### Setting the strain along [001] under uniaxial stress to reach a chosen volume per atom in PbTiO3 (P4mm)

For PbTiO3 (P4mm), we search for the strain along [001] under uniaxial stress that brings the volume per atom to 12.38 Å³. A result within 0.01 Å³ counts as a match. The method is PET-OMAD-S, and the program is UPET 0.3.1. The runs are limited to -3.6, -2.4, -1.2 and 0 %.

We start at 0 %. The result is 12.60 Å³.

It is known that stretching a crystal usually gives it more volume. The current value is too high, so the next setting was −1.2 %. This run gave 12.55 Å³.

The result moved toward the target but fell short. We take a further step, to −2.4 %, and get 12.47 Å³.

We draw a straight line through the last two results. It meets the target at about −3.7 %. So we run at −3.6 %, the closest available setting, and get 12.38 Å³.

This is within the tolerance, and the search is finished.